The aim is to determine the pressure at which the lattice parameter a of In8Te6SeS (Cmm2) reaches 7.016 Å to within 0.003 Å. The question is addressed through calculations with PBE in VASP. Runs were possible at 0, 1.5, 3 and 4.5 GPa only, and the discussion below is confined to these settings.

The first calculation, at 0 GPa, gives 7.133 Å. At 1.5 GPa, the calculation gives 7.040 Å. This setting was selected because the preceding value was too high and because pressure usually shortens the lattice parameters. The last step moved the value in the right direction but not far enough. The next calculation is therefore made further on, at 3 GPa, and gives 7.022 Å. The previous step brought the value closer to the target without reaching it. Continuing in the same direction, a run at 4.5 GPa yields 7.008 Å. No available setting reproduces the target of 7.016 Å within the tolerance. The target lies between the results for the neighbouring settings 3 GPa and 4.5 GPa, yet neither is sufficiently close. The nearer of the two is 3 GPa, with 7.022 Å, and a linear interpolation between the two results reaches the target at approximately 3.6 GPa.